Among 10 crystals of four elements, I searched for one with a minimum direct gap of 2.105 eV, within 0.090 eV. The calculations used M06-SX in VASP, one candidate per run. I took structures that had already been relaxed with r2SCAN. For all candidates, the mean atomic mass is known beforehand:

```
candidate	mean atomic mass (u)
Zn3CdTe2Se2 (P3m1)	90
ZnCdGe2P4 (I-4)	56
In4SeC2S (I-4)	74
Na2Al2SeS3 (C2)	34
Al2Ag2SeS3 (C2)	56
MgZn3Te2Se2 (P3m1)	79
Al2Au2SeS3 (C2)	78
In3AgP2Se2 (P-4m2)	84
Be2SiSnP4 (I-4)	36
Al3CuP2Se2 (P-4m2)	46
```

Earlier results for crystals of four elements show that those with a higher mean atomic mass mostly have a smaller minimum direct gap. I used that to choose among the candidates.

I started with In4SeC2S, which gives 1.407 eV. Too low, so I picked ZnCdGe2P4, whose mean atomic mass is lower at 56 u. Its result is 2.037 eV. That settles it, after two runs in total.